Goal: find the strain along [11-20] under uniaxial stress at which the density of YB2 (P6/mmm) reaches 5.29 g/cm³, within 0.01 g/cm³. Calculated with PBEsol in VASP. We can compute at -3, -2, -1 and 0 % and at no other settings.

First run at −1 %: 5.21 g/cm³. Value too low at this point. Stretching a crystal usually lowers its density, so we try −3 % next. The run gives 5.29 g/cm³. The result is within the tolerance. The search is finished after two runs.